Search over pressure for a target minimum direct gap of GaAgTe2 (I-42d)

The aim is to find the pressure at which GaAgTe2 (I-42d) has a minimum direct gap of 0.303 eV to within 0.007 eV. Each run is a PBEsol calculation in VASP. Runs are restricted to 0, 0.5, 1 and 2 GPa, with no intermediate settings possible.

We start at 0 GPa and obtain 0.271 eV. Too low a value from the first run, made at the outermost setting, leaves one side to search. Running 1 GPa next yields 0.338 eV. The last two runs, joined by a straight line, point to about 0.48 GPa. At 0.5 GPa, the nearest setting available, the result is 0.305 eV. The tolerance is met, and the search concludes.

All runs described above are listed below in the order they were made.

| pressure (GPa) | minimum direct gap (eV) |
|---|---|
| 0 | 0.271 |
| 1 | 0.338 |
| 0.5 | 0.305 |